We ask at which strain along [100] under uniaxial stress the volume per atom of ZrTiI2N2 (Pmm2) reaches 22.87 Å³, within 0.01 Å³, and answer with optB88-vdW calculations in SIESTA. Runs are available at -2.4, -1.6, -0.8 and 0 % and at no other setting.

We start at 0 % and obtain 22.96 Å³. It is known that stretching a crystal usually gives it more volume. As the present result is too high, the search continues with -1.6 % and finds 22.78 Å³. A straight line through the last two runs reaches the target at about -0.80 %. The nearest available setting, -0.8 %, gives 22.87 Å³. This falls inside the tolerance, and no further run is needed.